Among 8 crystals of the CsCl type that contain aluminium, a crystal with a Grüneisen parameter of 1.484 ± 0.020 is sought. Candidates are calculated one by one with PBEsol in VASP. The bulk modulus of each candidate, known from earlier calculations, is listed below.

| candidate | bulk modulus (GPa) |
|---|---|
| AlRh | 213 |
| AlCo | 194 |
| AlRu | 221 |
| AlNi | 173 |
| AlIr | 249 |
| AlOs | 256 |
| YAl | 68 |
| ScAl | 82 |

In earlier results for crystals of the CsCl type that contain aluminium, bulk modulus and Grüneisen parameter mostly rise together, with a higher bulk modulus corresponding to a larger Grüneisen parameter. Candidates are chosen accordingly.

AlIr is taken first. Result: 2.067. The result is too high. YAl, with a lower bulk modulus of 68 GPa, follows and gives 1.471. This is within the tolerance of the target, so this crystal is the one sought.